Finding the strain along [010] under uniaxial stress at which Si3Ge5Sn2 (Imm2) reaches a target mean nearest-neighbour distance

This search varies the strain along [010] under uniaxial stress for Si3Ge5Sn2 (Imm2) until its mean nearest-neighbour distance comes within 0.0010 Å of 2.4260 Å. Each run uses LDA in CP2K. Runs are possible only at -1.5, 0, +1.5 and +3 %.

At 0 %, the first result is 2.4163 Å.

The value so far is too low. Since stretching a crystal usually moves its atoms apart, the next run uses +1.5 %. It gives 2.4262 Å. The result is close enough to the target of 2.4260 Å. The search stops here.